### Effective hole mass across crystals that contain oxygen: locating a target value

The search covers 13 crystals that contain oxygen, looking for an effective hole mass of 2.41 mₑ with a tolerance of 0.05 mₑ. Each candidate is calculated separately with PBE in ABINIT 10.8.3.

Values of the band gap, known from earlier calculations, are given for each candidate in the table below.

```
candidate,structure,band gap (eV)
HfO2,P2_1/c,4.04
TiTaAlO6,P4_2nm,2.05
ScTaO4,I-4m2,2.81
NbBO4,I4_1/amd,2.62
LiYTeO,P3m1,0.32
HfTiSiGeO8,I-4m2,2.74
NaSbO2,C2/c,1.49
ZrTiSiSnO8,I-4m2,2.45
Li2GaInO4,P-3m1,2.06
Zr2SiGeO8,Cmm2,2.49
KAlGeO4,P6_3,3.78
YScAl2O6,P-3m1,3.81
TaAlO4,Cmmm,1.97
```

The choice is guided by earlier results for crystals that contain oxygen: in these, a larger band gap mostly comes with a larger effective hole mass.

First, NaSbO2 is calculated, giving an effective hole mass of 1.09 mₑ.

This is too low, so a crystal with a larger band gap is next: ScTaO4, with 2.81 eV. It gives 1.92 mₑ.

Following a straight line through the two latest results, the target lies at a band gap near 3.59 eV, so KAlGeO4 (3.78 eV), the nearest remaining candidate, is tried and gives 2.38 mₑ.

The search therefore ends here, with this crystal as the one sought.